## Which share of La replaced by Y gives LaSe (rock salt) the density we want?

Here the task is to tune the share of La replaced by Y until the density of LaSe (rock salt) is 6.074 g/cm³, within 0.030 g/cm³. The runs are done with PET-OMAD-S in UPET. You can only run the calculation at the following settings: 0, 33.3, 66.7 and 100 %.

At 66.7 %, the first calculation gives 6.284 g/cm³. Too high so far. Since one run says nothing about the direction, we add a run at 0 %. It gives 6.632 g/cm³. That moved away from the target. We therefore turn around and try 100 %, which gives 6.055 g/cm³. That is close enough to the target of 6.074 g/cm³, and we stop after three runs.